The task is to find, among 10 crystals of space group P2, one whose formation energy is -1.74 eV/atom within 0.06 eV/atom. Calculations use SevenNet-l3i5+D3(BJ) in SevenNet, one crystal at a time.

The table lists the mean nearest-neighbour distance of every candidate, taken from earlier calculations.

```json
[
  {"candidate": "HfTiCl8", "mean nearest-neighbour distance (Å)": 2.3205},
  {"candidate": "YTaCl8", "mean nearest-neighbour distance (Å)": 2.3907},
  {"candidate": "YTaBr4Cl4", "mean nearest-neighbour distance (Å)": 2.4717},
  {"candidate": "HfSiO4", "mean nearest-neighbour distance (Å)": 1.7170},
  {"candidate": "TiSiO4", "mean nearest-neighbour distance (Å)": 1.6822},
  {"candidate": "Hf2N2O", "mean nearest-neighbour distance (Å)": 2.0791},
  {"candidate": "ZrSiO4", "mean nearest-neighbour distance (Å)": 1.7258},
  {"candidate": "SiGeO4", "mean nearest-neighbour distance (Å)": 1.6647},
  {"candidate": "LaYTa2O8", "mean nearest-neighbour distance (Å)": 2.0008},
  {"candidate": "HfTiBr8", "mean nearest-neighbour distance (Å)": 2.4855}
]
```

Among crystals of space group P2, a larger mean nearest-neighbour distance has mostly gone with a higher formation energy in earlier results, and the choice follows this. HfSiO4 is run first and yields -3.04 eV/atom. That is too low, so a crystal with a larger mean nearest-neighbour distance is next: YTaCl8, at 2.3907 Å. It gives -1.77 eV/atom. With this result the search is complete: this crystal meets -1.74 eV/atom.